Among 10 crystals of three elements, the search looks for a density of 7.9 g/cm³, within 0.3 g/cm³. Each candidate receives its own calculation with PBEsol in the unnamed code.

The candidates and their known mean atomic masses are as follows.

| candidate | structure | mean atomic mass (u) |
|---|---|---|
| TiTaSi | P3m1 | 85.63 |
| Cr2CdSe4 | spinel | 76.04 |
| SbPO4 | P2_1/m | 36.12 |
| AgAuPb3 | C2 | 185.29 |
| W3Mo2N5 | P-6m2 | 81.35 |
| CuScO2 | P6_3/mmc | 35.12 |
| Tl3BiSe3 | R3m | 151.29 |
| CdPb2H6 | I4/mmm | 59.21 |
| InCu4Au | F-43m | 94.33 |
| Fe6CuPt | P4/mmm | 74.21 |

Earlier results for crystals of three elements show that those with a higher mean atomic mass mostly have a higher density. This guides the choice of candidates.

1. Starting with Tl3BiSe3, the search obtains 8.5 g/cm³.
2. Too high. A candidate with a lower mean atomic mass follows, namely InCu4Au at 94.33 u, and yields 11.3 g/cm³.
3. The step to InCu4Au goes the wrong way despite the rule of thumb. The mean atomic mass guides the search only roughly. Since the value lies above the target, the search picks SbPO4, whose mean atomic mass of 36.12 u is lower. It gives 4.4 g/cm³.
4. A straight line through the last two results reaches the target at a mean atomic mass near 65.65 u. Nearest among those left is CdPb2H6 (59.21 u), with a result of 8.1 g/cm³.

With this match, the search concludes after four runs.